**Finding the wanted density among crystals that contain niobium**

This exercise looks for a density of 6.84 g/cm³, within 0.20 g/cm³, among 9 crystals that contain niobium. Candidates are run one after the other with PBEsol in VASP.

For guidance we use the mean atomic mass, which is known for all candidates:

```
candidate  structure  mean atomic mass (u)
ScNbBr2N2      P-6m2                  54.3
LiNb            Pmma                  49.9
Hf2NbO6        P-3m1                  60.7
Zr2Nb2VN5        R3m                  48.9
TaNb       CsCl type                 136.9
ZrNbO4        P2_1/m                  41.4
ZrNbO4          C2/m                  41.4
NbGaO4          P2/c                  37.8
Sc2TaNbO8         Cm                  41.0
```

For crystals that contain niobium, earlier results link a higher mean atomic mass to a higher density in most cases. The choice of candidates follows this rule.

1. We start with TaNb and obtain a density of 12.93 g/cm³.
2. This is too high, so the next candidate has a lower mean atomic mass: ScNbBr2N2, with 54.3 u. It gives 5.05 g/cm³.
3. Since the value is below the target, the next choice is Hf2NbO6, whose mean atomic mass is higher at 60.7 u. The result is 9.68 g/cm³.

The earlier results narrow the wanted mean atomic mass to the range from 54.3 u to 60.7 u. None of the candidates not yet computed lies inside it, so the search stops here. The result closest to 6.84 g/cm³ was that of ScNbBr2N2, 5.05 g/cm³.